This page tracks a search through 15 crystals that contain gallium for a band gap of 0.5 eV within 0.1 eV, with each candidate calculated separately in SIESTA 5.4.2 at the revPBE level.

The mean atomic mass is already known for every candidate and is listed below.

```
candidate,structure,mean atomic mass (u)
Y3GaN4,P-43m,49
ScGaN2,P3m1,36
GaRu,CsCl type,85
Y3GaN4,P3m1,49
Al3GaSb4,P-43m,80
AlGaIn2O6,R3,42
ScTa2GaO8,Cm,50
ScGaN2,R-3m,36
GaB2As3,Imm2,53
GaAl3N4,P3m1,26
GaIn3Pt2,P-4m2,134
GaSb,zinc blende,96
GaN,wurtzite,42
LuGa3O6,R3,48
GaBSb2,P3m1,81
```

Earlier results for crystals that contain gallium show that those with a higher mean atomic mass mostly have a smaller band gap, and this guides which candidate to try next. Starting with GaIn3Pt2, the band gap is 0.0 eV. Because the result is too low, we choose GaSb next, whose mean atomic mass of 96 u is lower. Its value is 0.0 eV. Below target. The next choice is GaRu, with a lower mean atomic mass of 85 u. Its result is 0.0 eV. Below target. A candidate with a lower mean atomic mass is taken: Al3GaSb4, mean atomic mass = 80 u, giving 0.5 eV. With this result the search is complete, as this crystal is the one we set out to find.